**A screen of crystals of space group P6_3/mmc that contain sulfur for a chosen band gap**

We search 9 crystals of space group P6_3/mmc that contain sulfur for a band gap of 1.313 eV, within 0.050 eV, and calculate the band gap for one candidate at a time with PBE in SIESTA 5.4.2. For the geometry, we rely on a prior relaxation with PBEsol.

We already know the mean atomic mass of all candidates, as the following table shows.

| candidate | mean atomic mass (u) |
|---|---|
| KNbS2 | 49.0 |
| Hf2S | 129.7 |
| BaTaS3 | 82.9 |
| LiNbS2 | 41.0 |
| TaSnS2 | 90.9 |
| TaPbS2 | 113.1 |
| NaNbS2 | 45.0 |
| NaS | 27.5 |
| Sc2SO2 | 30.8 |

Earlier results show a trend for crystals of space group P6_3/mmc that contain sulfur. When their mean atomic mass is higher, their band gap is mostly smaller, so I let this guide the choice.

Our first calculation treats BaTaS3 and gives a band gap of 0.000 eV. Because the result is too low, we move to a lower mean atomic mass and choose NaS (27.5 u). Its result is 1.285 eV. The search stops here, after two runs, because this crystal meets the target closely enough.